We want to find the biaxial strain in the (010) plane at which the mean nearest-neighbour distance of W3MoO12 (Pmmm) comes to 1.893 Å, to within 0.001 Å, and use r2SCAN calculations in VASP for this purpose. Runs exist for -1.6, -0.8, 0, +0.8 and +1.6 % and for no other settings, so the question has to be answered on this grid.

The first run, at +0.8 %, gives 1.906 Å. Our current result is too high. We know from physics that stretching a crystal usually moves its atoms apart. This points to 0 % as the next setting, and the calculation gives 1.901 Å. A straight line through the last two runs reaches the target at about −1.28 %. The nearest setting available is −1.6 %, which gives 1.884 Å. From a straight line through the two latest points, the target should lie near −0.75 %. The closest setting available, −0.8 %, yields 1.893 Å. This agrees with the target within the tolerance, which concludes the search.